The band gap of Rb2SrSnIBr5 (Pmmm) is to be brought to 0.789 eV, within 0.020 eV, by choosing the pressure. Each run is an LDA calculation in SIESTA. We may carry out runs at 0, 0.5, 1 and 2 GPa and at no intermediate or additional settings.

At 0 GPa the result is 0.945 eV. The first run, at the outermost setting, gave a value that is too high. With that, the search can only move in one direction. Next comes 0.5 GPa, with a result of 0.867 eV. A straight line through the two latest results meets the target near 1.00 GPa, so the next run is at 1 GPa: 0.789 eV. The result agrees with the target of 0.789 eV within the tolerance, so no further runs are needed.